## Which of the crystals of space group C2/m that contain oxygen reaches a wanted minimum direct gap

Which of 9 crystals of space group C2/m that contain oxygen has a minimum direct gap of 2.822 eV, within 0.100 eV? I calculate the minimum direct gap with r2SCAN in VASP, one candidate at a time. For each candidate, the formation energy is available from earlier calculations:

```
candidate   formation energy (eV/atom)
La2AlBiO6                       −2.960
In4GeO8                         −1.742
ScIn2Cu3O6                      −1.756
MgZnO2                          −2.303
Al4GeO8                         −3.016
InCu7O4                         −0.513
Al2Sn2O7                        −2.218
Ga4GeO8                         −2.051
Ge3PbO8                         −1.576
```

I chose candidates with this in mind: among crystals of space group C2/m that contain oxygen, earlier results show that the minimum direct gap is mostly smaller where the formation energy is higher. For Al4GeO8, the first candidate, I get 4.825 eV. To bring the value down, I pick ScIn2Cu3O6, with a higher formation energy (−1.756 eV/atom), and get 1.418 eV. From a straight line through the last two points, the target should lie at a formation energy of about −2.275 eV/atom. Among the remaining crystals, MgZnO2 at −2.303 eV/atom is closest. It gives 3.119 eV. The last two results, joined by a straight line, suggest a formation energy of about −2.207 eV/atom. I take Al2Sn2O7 (−2.218 eV/atom) as the nearest candidate left and get 2.386 eV. The search ends here with no match. Judging by what I have computed and by the rule I followed, the formation energy should lie between −2.303 eV/atom and −2.218 eV/atom. Among the candidates I have not yet tried, none lies there. Of all the crystals I did compute, MgZnO2 came closest, with 3.119 eV.